For Zn5Te2Se3 (Imm2), we look for the strain along [001] under uniaxial stress that gives a band gap of 1.37 eV within 0.01 eV. Each run is a calculation with r2SCAN in VASP. Only the settings -1, 0, +1 and +2 % can be used in the calculations.

A first calculation is made at 0 %. The result is 1.33 eV. This lies below the target. A second run at -1 % is needed to establish the direction, and it gives 1.37 eV. This agrees with the target of 1.37 eV within the tolerance, which concludes the search after two runs.